Among 11 crystals that contain caesium, we search for one whose effective electron mass equals 0.496 mₑ to within 0.010 mₑ. Each candidate is calculated in turn with r2SCAN in the unnamed code. Earlier calculations give the band gap of each candidate, as listed in the following table.

| candidate | structure | band gap (eV) |
|---|---|---|
| Cs2Pb2IBr2Cl3 | Pmm2 | 2.0 |
| CsRbPb2IBr2Cl3 | Pmm2 | 2.0 |
| CsBr | CsCl type | 5.2 |
| CsPbI3 | cubic perovskite | 1.7 |
| Cs2AlCuBr6 | Fm-3m | 0.5 |
| Cs3KTl4O4 | P1 | 1.7 |
| CsTlSnCl6 | F-43m | 3.1 |
| Cs3KF4 | Pm-3m | 5.9 |
| Cs3RbH4 | Pm-3m | 2.2 |
| CsLiZnF4 | P4/mmm | 4.7 |
| CsCaBr3 | P6_3/mmc | 4.8 |

Earlier results for crystals that contain caesium show that those with a larger band gap mostly have a larger effective electron mass. This trend guides the choice among the candidates.

We begin with CsLiZnF4, for which the calculation gives 0.546 mₑ. Being above the target, this result leads us to CsTlSnCl6, which has a smaller band gap of 3.1 eV. The calculation returns 0.549 mₑ. For CsTlSnCl6, the value moved the wrong way despite its band gap, which shows that other factors play a part. The search goes on. Being above the target, this result leads us to Cs3RbH4, which has a smaller band gap of 2.2 eV. The calculation returns 0.500 mₑ. This crystal is therefore the one being looked for, and the search stops.